### Which of the crystals of space group P6/mmm has the wanted elastic constant C11

The task: among 8 crystals of space group P6/mmm, find a crystal with an elastic constant C11 of 154.02 GPa, within 6.00 GPa. UPET with PET-OMat-S calculates one candidate after another. We know the formation energy of each candidate from earlier calculations, and the table shows these values.

| candidate | formation energy (eV/atom) |
|---|---|
| LaRu3Sn2 | −0.1562 |
| LuW6Sn6 | 0.2109 |
| SmNi2Si3 | −0.6112 |
| LaYCo6Sn4 | −0.1452 |
| RbLi4La | 0.2165 |
| LaLuIr6B4 | −0.6576 |
| LuPt5 | −0.6499 |
| PrMn3C2 | −0.0309 |

Among crystals of space group P6/mmm, a higher formation energy mostly goes with a lower elastic constant C11, as earlier results show. The search uses this to choose its candidates. Starting with LaLuIr6B4, we find an elastic constant C11 of 428.73 GPa. The result lies above the target. We therefore turn to RbLi4La, whose formation energy of 0.2165 eV/atom is higher, and obtain 19.59 GPa. From a straight line through the last two results, the target corresponds to a formation energy of about −0.0707 eV/atom. Of the crystals left, PrMn3C2 (−0.0309 eV/atom) fits best and returns 317.73 GPa. A straight line through the last two results puts the target at a formation energy of about 0.1049 eV/atom. Among the crystals left, LuW6Sn6 comes nearest with 0.2109 eV/atom, and it gives 262.56 GPa. The results collected so far and the rule behind the search point to a formation energy between 0.2109 eV/atom and 0.2165 eV/atom. The untried candidates do not reach into this window, so the search closes without a find. Of the crystals computed, LuW6Sn6 comes closest, with 262.56 GPa.